Finding a crystal with a chosen ionisation energy among films that contain gallium

Which of 9 films that contain gallium has an ionisation energy of 5.377 eV, within 0.040 eV? We calculate the ionisation energy for one candidate at a time. Each run uses PBEsol in Quantum ESPRESSO.

Previous calculations provide the band gap for all candidates. They are listed in the following table.

| candidate | crystal structure | film | band gap (eV) |
|---|---|---|---|
| GaIn2AsN2(11-20) | P3m1 | 7.2 Å | 0.26 |
| GaInBP3(11-20) | P3m1 | 7.5 Å | 0.87 |
| Ga5SbAs2P2(010) | Cm | 6.0 Å | 0.15 |
| GaInCu2O4(11-20) | P-3m1 | 7.8 Å | 0.29 |
| Ga3InSbAs3(010) | Cm | 10.4 Å | 0.62 |
| Al2Ga2InSb5(11-20) | R3m | 4.4 Å | 1.15 |
| AlGaIn2O6(11-20) | R-3 | 7.9 Å | 1.40 |
| GaInN2(100) | Pmn2_1 | 6.7 Å | 0.93 |
| Ga4InSb5(11-20) | R3m | 8.8 Å | 0.54 |

Among films that contain gallium, a larger band gap mostly goes with a higher ionisation energy. This is known from earlier results. It guides the choice of candidates.

First comes Ga3InSbAs3(010). The calculated ionisation energy is 4.836 eV. The result is below the target. The next candidate should have a larger band gap. We take GaInN2(100), whose band gap is 0.93 eV. It gives 5.564 eV. Draw a straight line through the last two points. It meets the target at a band gap of about 0.85 eV. We take GaInBP3(11-20), with 0.87 eV, which gives 5.152 eV. The search ends here without a match. Based on the results so far and the rule that guided the search, the wanted crystal should have a band gap between 0.87 eV and 0.93 eV. None of the untried candidates has a band gap in that range. The closest result was that of GaInN2(100), with 5.564 eV. The search took three runs in total.